## Exercise: choosing among crystals of two elements by density of states near the Fermi level

Which of these 11 crystals of two elements reaches a density of states near the Fermi level of 0.45 states/eV per atom, within 0.03 states/eV per atom? Candidates are calculated singly with WC in Elk 10.4.9. The geometries come from an earlier relaxation with another method, PBEsol.

For each candidate, the mean atomic mass is given:

```json
[
  {"candidate": "AlRh (NiAs type)", "mean atomic mass (u)": 64.9},
  {"candidate": "AlRh (CsCl type)", "mean atomic mass (u)": 64.9},
  {"candidate": "TiIr3 (Cu3Au type)", "mean atomic mass (u)": 156.1},
  {"candidate": "LaZn (CsCl type)", "mean atomic mass (u)": 102.1},
  {"candidate": "SrCu5 (P6/mmm)", "mean atomic mass (u)": 67.6},
  {"candidate": "CoPt (CsCl type)", "mean atomic mass (u)": 127.0},
  {"candidate": "ZnIn2 (fluorite)", "mean atomic mass (u)": 98.3},
  {"candidate": "NbN (NiAs type)", "mean atomic mass (u)": 53.5},
  {"candidate": "AlAg (Pmmn)", "mean atomic mass (u)": 67.4},
  {"candidate": "ZrH2 (I4/mmm)", "mean atomic mass (u)": 31.1},
  {"candidate": "PtSn2 (fluorite)", "mean atomic mass (u)": 144.2}
]
```

Earlier results for crystals of two elements show mean atomic mass and density of states near the Fermi level mostly rising together: a higher mean atomic mass, a higher density of states near the Fermi level. The next candidate is chosen accordingly. Candidate 1 is CoPt, which gives 1.70 states/eV per atom. The result is above the target, so we move to a lower mean atomic mass and take ZrH2, at 31.1 u. Result: 0.19 states/eV per atom. Linear estimate from the last two results: a mean atomic mass of about 47.6 u. The closest remaining candidate is NbN, at 53.5 u. It gives 0.20 states/eV per atom. To bring the value up, we choose a higher mean atomic mass. SrCu5 has 67.6 u and gives 0.45 states/eV per atom. Its value matches 0.45 states/eV per atom within the tolerance, so this is the crystal looked for.